At what thickness of a film with (100) faces does Mg2SnO4 (Pbam) have a surface energy of 1.745 J/m², to within 0.004 J/m²? I find out with calculations in LAMMPS, using rigid-ion Morse. For this question I am restricted to runs at 5.2, 7.8, 10.4 and 13 Å.

I start at 10.4 Å and obtain 1.733 J/m². This lies too low, but from one point I cannot tell which way the setting should move. A second run at 5.2 Å gives 1.657 J/m². That moved away from the target. I go to the other side, to 13 Å, and get 1.744 J/m². This run settles the question. The setting 13 Å gives 1.744 J/m².